Comparing crystals that contain magnesium against a target band gap

This brief searches 11 crystals that contain magnesium for one whose band gap is 3.79 eV, to within 0.20 eV. Each candidate is calculated in turn with HSE06, using the unnamed code.

The table lists the volume per atom of each candidate, taken from earlier calculations.

```
candidate     structure  volume per atom (Å³)
MgO            P6_3/mmc                 11.00
MgO         zinc blende                 11.88
MgS            wurtzite                 22.67
MgS           rock salt                 17.61
MgTe        zinc blende                 33.76
MgTe           wurtzite                 33.82
MgS         zinc blende                 22.74
MgHgSe2           P-4m2                 27.85
MgO           rock salt                  9.27
MgSe           wurtzite                 26.30
Mg2Si      antifluorite                 21.22
```

The choice here is guided by earlier results for crystals that contain magnesium: a larger volume per atom mostly comes with a smaller band gap.

The search begins with MgS (wurtzite). Its band gap is 4.54 eV.

To bring the value down, the search moves to a larger volume per atom. With 26.30 Å³, MgSe is chosen, and it gives 3.62 eV.

This crystal is the one that was looked for, and the search ends here.